## The pressure at which B2AsN (P-4m2) reaches a target volume per atom

The question here is which pressure sets the volume per atom of B2AsN (P-4m2) to 9.409 Å³, within 0.020 Å³, and we answer it with PBEsol calculations in CP2K. Calculations are possible at 0, 2, 4 and 8 GPa and at no intermediate or further settings.

A first calculation at 2 GPa gives 9.446 Å³. The current result is too high. It is known that pressure lowers the volume per atom. The search accordingly steps to 8 GPa, where the value becomes 9.188 Å³. The runs at 2 GPa and 8 GPa enclose the target. A run at 4 GPa, between them, yields 9.356 Å³. No available setting meets the target. The neighbours 2 GPa and 4 GPa bracket 9.409 Å³, yet both miss it by more than the tolerance. 2 GPa comes closest, at 9.446 Å³, and linear interpolation places the target near 2.8 GPa.

All runs discussed above appear below, listed in the order in which they ran.

```json
[
  {"pressure (GPa)": 2, "volume per atom (Å³)": 9.446},
  {"pressure (GPa)": 8, "volume per atom (Å³)": 9.188},
  {"pressure (GPa)": 4, "volume per atom (Å³)": 9.356}
]
```